# Search over biaxial strain in the (0001) plane for a chosen volume per atom of Ga7P5N2 (R3m)

This search determined the biaxial strain in the (0001) plane at which the volume per atom of Ga7P5N2 (R3m) equalled 18.475 Å³ within 0.020 Å³, using PET-OMat-S in UPET. At no setting other than 0, +0.5, +1 and +1.5 % was a run possible.

The run at 0 % came first and gave 18.181 Å³. The value so far was too low. Since stretching a crystal usually gives it more volume, the next run used +0.5 %, which gave 18.324 Å³.

A linear estimate from the last two runs gave about +1.03 %, and the calculation was therefore made at +1 %, the nearest setting, yielding 18.470 Å³. With this value inside the tolerance, the search was complete after three runs.